### Setting the band gap of Ge (diamond) by means of pressure

This section looks for the pressure that gives Ge (diamond) a band gap of 0.289 eV, within 0.020 eV. All runs use PBE in FLEUR. The crystal structures had been relaxed with PBEsol before these calculations. Calculations are available only at 0, 1.5, 3, 4.5 and 6 GPa.

The first run is at 1.5 GPa. It gives 0.169 eV. The result is too low. A single run cannot show the direction. The next run is at 3 GPa, and it gives 0.289 eV. The result matches the target of 0.289 eV within the tolerance. No further run is needed.